Finding the biaxial strain in the (010) plane that gives Si4Sn (Cm) the strain normal to the plane I want

The aim is to locate the biaxial strain in the (010) plane for which the strain normal to the plane of Si4Sn (Cm) comes to 0.28 % within 0.05 %, using WC in SIESTA 5.4.2. The choice is restricted to -1, -0.5, +0.5 and +1 %, since those are the only settings at which runs can be made.

The search begins at −1 %, which gives 0.57 %.

At this point the result is too high. We know that a crystal that is stretched in a plane usually gets thinner across it, so the search moves to +0.5 %, and that run gives −0.26 %.

From a straight line through the last two runs, the target should be met at around −0.48 %. The closest setting is −0.5 %, and it gives 0.28 %.

That meets the target within the tolerance, so we can stop here.